### Ba2CaTeO6 (Fm-3m): maximum zone-centre phonon frequency without LO shift against pressure

Runs in VASP 6.6.1 with PBEsol are used to find the pressure at which the maximum zone-centre phonon frequency without LO shift of Ba2CaTeO6 (Fm-3m) comes to 778 cm⁻¹, to within 4 cm⁻¹. Calculations are limited to 0, 3, 6 and 12 GPa.

At 12 GPa, the first calculation gives 812 cm⁻¹. Since the first run sat at the edge of the available settings and its value was too high, the remaining settings all lie on one side. Of these, 6 GPa is tried next and gives 776 cm⁻¹. That is within the tolerance, so the search ends here. Between the runs, an interpolation puts exactly 778 cm⁻¹ at about 6.33 GPa.